The search covers 13 crystals of two elements, with a target maximum zone-centre phonon frequency without LO shift of 327.5 cm⁻¹ and a tolerance of 3.0 cm⁻¹. Calculations are made with EAM in LAMMPS 22 Jul 2025, one candidate at a time.

The candidates are listed with their known mean atomic mass.

| candidate | structure | mean atomic mass (u) |
|---|---|---|
| Fe4Pd | I4/mmm | 65.96 |
| Cu3Pd | I4/mmm | 74.26 |
| Fe3Pd5 | Pm | 87.45 |
| TiW6 | Fmmm | 164.42 |
| Cu3Pt2 | I4/mmm | 116.16 |
| TaW3 | P4_2/mmc | 183.12 |
| Au7Pd | Fm-3m | 185.65 |
| Cu5W | P6_322 | 83.60 |
| Ta2Mo3 | Fmmm | 129.95 |
| Ta3W5 | Pmmm | 182.76 |
| Al2Cu | P-3m1 | 39.17 |
| Ta3W4 | C2/m | 182.60 |
| AlMo2 | fluorite | 72.96 |

Among crystals of two elements, a higher mean atomic mass has mostly been found together with a lower maximum zone-centre phonon frequency without LO shift in earlier calculations, and the search is guided accordingly.

First, Fe3Pd5 is calculated. Its maximum zone-centre phonon frequency without LO shift is 244.9 cm⁻¹. The result is too low. Al2Cu, whose mean atomic mass is lower at 39.17 u, follows and gives 327.5 cm⁻¹. Al2Cu meets the target of 327.5 cm⁻¹ with 327.5 cm⁻¹, after two runs.